# A target formation energy among crystals that contain aluminium

The search covers 14 crystals that contain aluminium. The target is a formation energy of -0.54 eV/atom with a tolerance of 0.05 eV/atom, and each candidate is calculated singly with PBE in VASP 6.6.1. The table below lists the mean nearest-neighbour distance for each candidate. These values come from earlier calculations.

```
candidate,mean nearest-neighbour distance (Å)
Al2GaP3 (Cmc2_1),2.3804
AlGa3Sb4 (Cm),2.6915
Mn2AlIn3Co2 (Fmmm),2.7220
Al6CuRu2 (C2/m),2.6032
Al2B2PN3 (P3m1),1.7115
CrAl10W (P312),2.7175
Al2B2PN3 (Amm2),1.7797
Al2Mo (Cmmm),2.6268
Al3Ga3Sb5N (Pmm2),2.5544
Al3In5N8 (P3m1),2.0172
AlInSe3 (P6_3/mmc),2.5868
VAlCu4O6 (F222),1.9997
Al2In4As3P3 (P3m1),2.5228
Y2AlN3 (Immm),2.2426
```

Earlier results for crystals that contain aluminium show that a larger mean nearest-neighbour distance mostly goes with a higher formation energy. This trend guides the choice of candidates.

Y2AlN3 is calculated first. The result is -1.31 eV/atom.

Since the result is too low, a candidate with a larger mean nearest-neighbour distance is chosen. Mn2AlIn3Co2 has a mean nearest-neighbour distance of 2.7220 Å and gives 0.15 eV/atom.

Fitting a straight line through the last two results points to a mean nearest-neighbour distance of about 2.4954 Å. Al2In4As3P3 is the closest candidate left, at 2.5228 Å, and gives -0.30 eV/atom.

A linear estimate from the last two results places the target near a mean nearest-neighbour distance of 2.4166 Å. The closest remaining candidate is Al2GaP3, at 2.3804 Å. Its result is -0.55 eV/atom.

It meets the target of -0.54 eV/atom within the tolerance. The search ends after four runs.